## Search over biaxial strain in the (001) plane for a set density of states near the Fermi level in NbO2 (I4_1/amd)

At what biaxial strain in the (001) plane does the density of states near the Fermi level of NbO2 (I4_1/amd) reach 0.232 states/eV per atom, within 0.005 states/eV per atom? Calculations with PBEsol in VASP answer this. Calculations can be run at -3, -1.5, 0, +1.5 and +3 % and at no other settings.

The search starts at +3 %. The result there is 0.315 states/eV per atom.

The search began at the end of the range. That first value was too high. So the remaining settings all lie on one side. Next comes +1.5 %, which gives 0.276 states/eV per atom.

A straight line through the last two runs reaches the target at about -0.2 %. The nearest available setting is 0 %. It gives 0.245 states/eV per atom.

The last step went the right way but not far enough. The next run is at -1.5 %, further on. It gives 0.221 states/eV per atom.

The target of 0.232 states/eV per atom is bracketed by -1.5 % and 0 %. These are adjacent settings. Neither result lies within the tolerance. -1.5 % gives the closest value, 0.221 states/eV per atom. On a straight line between the two, the target is reached at about -0.8 %.